**Matching a required minimum direct gap within crystals that contain nitrogen**

I am looking for a crystal among 14 crystals that contain nitrogen whose minimum direct gap is 2.294 eV, give or take 0.100 eV. Each candidate is calculated separately with PBE+D3 in VASP 6.6.1. The geometries come from an earlier relaxation with PBEsol. The mean atomic mass is already known for every candidate and is listed below.

| candidate | structure | mean atomic mass (u) |
|---|---|---|
| Si3N4 | P31c | 20.04 |
| Li3N | P6/mmm | 8.71 |
| AlGa5N6 | P3m1 | 38.30 |
| Sn3N4 | P6_3/m | 58.88 |
| MgSiN2 | R3m | 20.10 |
| Ge2SiN4 | P2_1/m | 32.77 |
| AlGaInN3 | P2_1 | 42.26 |
| GaAlN2 | P3m1 | 31.18 |
| ZnSiN2 | R-3m | 30.37 |
| SiGe5N8 | R-3m | 35.95 |
| MgGeN2 | Pna2_1 | 31.24 |
| Si2CN4 | Aea2 | 17.74 |
| Sr3NCl3 | Pm-3m | 54.75 |
| AgNO3 | R3c | 33.97 |

Earlier results for crystals that contain nitrogen show that those with a higher mean atomic mass mostly have a smaller minimum direct gap. This relation guides the choice among the candidates. The first calculation, for GaAlN2, gives a minimum direct gap of 2.872 eV. That is too high, so the next candidate should have a higher mean atomic mass. I chose AlGa5N6, whose mean atomic mass is 38.30 u. It gives 2.180 eV. A straight line through the last two points gives a target mean atomic mass of roughly 37.13 u. Among those left, SiGe5N8 is closest at 35.95 u, and its result is 2.240 eV. This is the crystal I was looking for, so the search ends here.